Searching among crystals that contain selenium for a crystal with a chosen density

Which of 14 crystals that contain selenium has a density of 3.2 g/cm³, to within 0.1 g/cm³? The density is calculated for one candidate after another with LDA in CP2K. Known values of mean atomic mass for the candidates are collected below.

```
candidate          mean atomic mass (u)
Hg2Pb2Te3Se (Pm)                    160
Cd3Se2S (P3m1)                       88
Hg5TeSe2S2 (Imm2)                   135
Ge2SnSe3 (Cm)                        83
Ca2TeSe (R3m)                        72
VTl3Se4 (I-43m)                     122
GeSn2TeSe3 (Cm)                      96
HgSe (rock salt)                    140
Hg4Te3Se (P-43m)                    158
SiSe2 (P6_3/mmc)                     62
ZrSe2 (Pa-3)                         83
Hg5Se4S (R3m)                       135
Sn2Pb3Te3SeS (C2)                   135
Ge4SnSe5 (Cm)                        80
```

Earlier results for crystals that contain selenium show that those with a higher mean atomic mass mostly have a higher density. This guides the choice among the candidates.

The search begins with Hg5Se4S, which gives 8.2 g/cm³. Too high. Next is Ca2TeSe, whose mean atomic mass of 72 u is lower, with a result of 3.2 g/cm³. This crystal is the one that was looked for, and the search ends here.